## Finding the biaxial strain in the (001) plane that gives SiF4 (C2/c) a chosen energy of the first bright exciton

We look for the biaxial strain in the (001) plane that brings the energy of the first bright exciton of SiF4 (C2/c) to 7.995 eV, allowing a tolerance of 0.006 eV. The calculations use HSE06+BSE in VASP. Note for reference: the atomic positions and cells were relaxed with HSE06+D3 before these calculations were run. Since calculations could be done at -1, 0, +1 and +2 % only, the question must be answered among these values.

The search opens with a run at 0 %, which gives 8.074 eV. We are above the target, but one result is not enough to fix the direction. A run at −1 % gives 8.120 eV.

From a straight line through the two latest points, the target should lie at roughly +1.7 %. A run at +2 %, the nearest setting to this, yields 7.996 eV. We have thus reached 7.995 eV within the tolerance, and the search finishes here.